For AlBN2 (P-4m2), the biaxial strain in the (110) plane that gives a density of 3.490 g/cm³, within 0.010 g/cm³, is sought with PET-OMat-S calculations in UPET 0.3.1. Runs can be made at -3, -1.5, 0, +1.5 and +3 % and at no other settings.

At −1.5 %, the result is 3.421 g/cm³.

Because stretching a crystal usually lowers its density, a value that is too low points to −3 %. That setting gives 3.487 g/cm³.

This is within tolerance of the target, 3.490 g/cm³, and the search ends after two runs.